The maximum atomic spin moment of 10 films that contain manganese is to be calculated with PBE in Quantum ESPRESSO 7.5, one candidate at a time, until one meets 2.67 μB within 0.06 μB.

For each candidate, the mean nearest-neighbour distance has already been calculated, and these values are collected in the following table.

```
candidate	crystal structure	film	mean nearest-neighbour distance (Å)
MnFeNiPd(100)	Ama2	6.5 Å	2.5230
MnNiAs(110)	half-Heusler	4.0 Å	2.3634
MnIrSi(010)	Pnma	5.8 Å	2.4316
MnS(001)	rock salt	20.4 Å	2.5226
MnFeTe2(11-20)	P-3m1	6.2 Å	2.6070
MnGaCo2(110)	Heusler	8.1 Å	2.4362
BaMnO3(11-20)	P6_3/mmc	11.5 Å	2.0711
ScMnAu4(010)	C2/m	7.2 Å	2.7374
MnCoB2(100)	Pmn2_1	7.6 Å	1.9357
MnSi(001)	P2_13	9.1 Å	2.3332
```

Among films that contain manganese, a larger mean nearest-neighbour distance has mostly gone with a larger maximum atomic spin moment in earlier results, which helped direct the search.

1. We begin with MnS(001), which gives 4.13 μB.
2. With the result too high, the search moves to MnCoB2(100), whose mean nearest-neighbour distance of 1.9357 Å is smaller, and obtains 2.68 μB.

This is the crystal that was sought, and the search ends here.